The aim of this search is to identify, among 14 crystals that contain boron, one whose band gap equals 2.133 eV to within 0.100 eV. Each candidate was calculated individually with VASP at the optB86b-vdW level. Structural relaxation had been carried out with rev-vdW-DF2 before the present calculations.

The table below lists the candidates together with their mean atomic mass, which is known in advance.

| candidate | mean atomic mass (u) |
|---|---|
| B6AsN5 (R32) | 17.48 |
| AlBN2 (P-3m1) | 16.45 |
| AlBP2 (Pmm2) | 24.93 |
| GaB3As2N2 (Pmm2) | 35.00 |
| InBN2 (P-3m1) | 38.41 |
| AlB3As2N2 (Pmm2) | 29.66 |
| InB3As2N2 (Pmm2) | 40.64 |
| BSbN2 (P-3m1) | 40.15 |
| AlBAs2 (Pmm2) | 46.91 |
| AlB2N3 (Cm) | 15.10 |
| BN (R3m) | 12.41 |
| AlB2P3 (Cmcm) | 23.59 |
| B6PN5 (R32) | 13.82 |
| AlBN2 (Pmm2) | 16.45 |

Previous results for crystals that contain boron show a general tendency for the band gap to be smaller when the mean atomic mass is higher, and candidates were chosen with this in mind.

For AlB3As2N2, taken first, the result is 0.352 eV. The result is under the target, so we moved to BN, a crystal with a lower mean atomic mass (12.41 u). Its value is 4.088 eV. A linear estimate from the two most recent results places the target near a mean atomic mass of 21.44 u. The nearest remaining candidate is AlB2P3, with 23.59 u, which yields 0.553 eV. Joining the last two points by a straight line suggests a mean atomic mass of roughly 18.59 u. We therefore calculated B6AsN5 (17.48 u), the closest of those left, obtaining 1.653 eV. A straight line through the last two results puts the target at a mean atomic mass of about 14.81 u. Of the remaining candidates, AlB2N3 comes closest (15.10 u), and it gives 2.115 eV. The search thus ends with this crystal, whose value agrees with the target of 2.133 eV within the tolerance.